We search 10 crystals of space group Cmcm for a Debye temperature of 180 K, with a tolerance of 20 K. Candidates are calculated one by one using PET-OMAD-S in UPET 0.3.1.

For each candidate the mean nearest-neighbour distance is already known from previous calculations, as shown below.

| candidate | mean nearest-neighbour distance (Å) |
|---|---|
| CdSO4 | 1.61 |
| Li2CrO4 | 1.75 |
| Zr2HfN3 | 2.24 |
| Ga2Tl2Te3Se | 2.75 |
| VInO4 | 1.78 |
| CaGa | 2.88 |
| HfSi | 2.55 |
| CaGe | 2.82 |
| ScZrBC2 | 1.79 |
| K2LiSb | 3.10 |

Earlier results for crystals of space group Cmcm suggest a rule. Those with a larger mean nearest-neighbour distance mostly show a lower Debye temperature, and this steers the choice.

Starting with Zr2HfN3, we get 563 K.

We need a lower value and therefore a larger mean nearest-neighbour distance. The next candidate, K2LiSb (3.10 Å), yields 186 K.

The search ends with this crystal, which meets the target after two runs.